The goal is the pressure that brings the density of BaCaHf2O6 (P4/mmm) to 7.435 g/cm³, within 0.020 g/cm³. We calculate with PBE in GPAW. The data set contains runs at 0, 3, 6 and 9 GPa only.

A first run at 0 GPa returns 7.233 g/cm³. The current value is too low, and pressure raises the density. The search therefore continues with 3 GPa, where it finds 7.363 g/cm³.

From a linear estimate through the last two points, the target lies near 4.7 GPa. We take 6 GPa, the nearest setting, and get 7.486 g/cm³. Between 3 GPa and 6 GPa the result passes the target of 7.435 g/cm³, but both values stay outside the tolerance and no further setting is available. The best result is 7.486 g/cm³, at 6 GPa. A straight line through the two results reaches the target at about 4.8 GPa.

All runs mentioned above appear in the table below, from first to last.

| pressure (GPa) | density (g/cm³) |
|---|---|
| 0 | 7.233 |
| 3 | 7.363 |
| 6 | 7.486 |